# Worked exercise: screening films with (001) faces for a given ionisation energy

Out of 16 films with (001) faces, the aim was to find one with an ionisation energy of 4.268 eV, allowing 0.100 eV. Candidates were calculated one after another with PBEsol in GPAW. The table below lists the band gap of each candidate, taken from earlier calculations.

| candidate | crystal structure | film | band gap (eV) |
|---|---|---|---|
| NaBr(001) | rock salt | 14.8 Å | 4.190 |
| CdSnO3(001) | C2/m | 14.1 Å | 0.899 |
| CaTe(001) | rock salt | 12.6 Å | 1.602 |
| TiO2(001) | rutile | 7.4 Å | 1.566 |
| Bi2O3(001) | P-42_1c | 8.3 Å | 1.780 |
| Si3Ge(001) | P2/m | 20.1 Å, H-capped | 0.435 |
| NaBH4(001) | P4_2/nmc | 5.8 Å | 5.829 |
| Na3SbSe4(001) | I-43m | 11.1 Å | 1.225 |
| KBrO4(001) | I4_1/a | 9.8 Å | 3.180 |
| LiI(001) | rock salt | 14.8 Å | 4.248 |
| SiGe(001) | C2/c | 11.1 Å, H-capped | 1.067 |
| PbF2(001) | Pnma | 3.8 Å | 4.361 |
| CsI3(001) | Pnma | 10.1 Å | 1.882 |
| SiGe2(001) | C2/c | 16.2 Å, H-capped | 0.702 |
| LiSbS2(001) | C2/c | 8.2 Å | 0.446 |
| BaS2(001) | Cmcm | 12.0 Å | 0.798 |

The choice was guided by earlier results for films with (001) faces: among them, a larger band gap mostly came with a higher ionisation energy.

1. The first candidate was CdSnO3(001), whose ionisation energy came out as 6.978 eV.
2. Being too high, the result led to the choice of Si3Ge(001), a crystal with a smaller band gap of 0.435 eV, which yielded 4.305 eV.

This crystal met the target within the tolerance, and the search ended after two runs.